Using the unnamed code with PBEsol, several runs were made to find the pressure at which YB2 (P6/mmm) has an electron mean free path at 300 K of 10.35 nm, allowing a difference of 0.05 nm. Only a fixed set of settings is available for the runs, namely 0, 3, 6 and 12 GPa.

The first run, at 12 GPa, gives 10.99 nm. Since the first result was too high and it came from the setting at the very end of the range, the search had to move in the only direction left. This led to 6 GPa, which gave 10.64 nm.

Following a straight line through the last two points, the target should be reached at about 1.0 GPa. At 0 GPa, the closest setting available, the result is 10.04 nm. Drawing a straight line through the last two results puts the target at about 3.1 GPa. The closest available setting is 3 GPa, and there the value is 10.37 nm. Since this lies within the tolerance, no further runs are needed.